**Biaxial strain in the (0001) plane required for a target maximum zone-centre phonon frequency without LO shift in GaAlN2 (P3m1)**

The question here is at which biaxial strain in the (0001) plane the maximum zone-centre phonon frequency without LO shift of GaAlN2 (P3m1) reaches 700.3 cm⁻¹, within 2.0 cm⁻¹. Calculations with PBEsol in VASP 6.6.1 are used to answer it. Runs are possible at -2, -1, 0, +1 and +2 % and at no other setting.

We start at +1 %, which gives 691.7 cm⁻¹.
The value is too low, and a single run does not indicate the direction. A second run at +2 % therefore follows, and it gives 684.3 cm⁻¹.
Drawing a straight line through the last two results gives about -0.2 % for the target. The closest setting that can be run is 0 %. It gives 699.6 cm⁻¹.
With this result inside the tolerance, the search for 700.3 cm⁻¹ is complete after three runs.